### Biaxial strain in the (010) plane needed for a chosen volume per atom in Ti3NbO8 (P2/m)

Question: at which biaxial strain in the (010) plane does the volume per atom of Ti3NbO8 (P2/m) reach 11.14 Å³, within 0.01 Å³? We answer this with SevenNet-l3i5 calculations in SevenNet. The list of possible settings is fixed: -1, -0.5, 0, +0.5 and +1 %. Runs at other settings are not possible.

The first run, at -1 %, gives 10.97 Å³. The search stands at a value that is too low. It is known that stretching a crystal usually gives it more volume. Following that, the next setting is 0 %. It gives 11.10 Å³. A straight line through the last two runs reaches the target at about +0.31 %. The nearest available setting is +0.5 %, which gives 11.17 Å³. The search ends without a match. The target, 11.14 Å³, falls between the results for the neighbouring settings 0 % and +0.5 %. Both miss it by more than the tolerance. +0.5 % comes closest, at 11.17 Å³. Interpolating linearly gives about +0.29 %.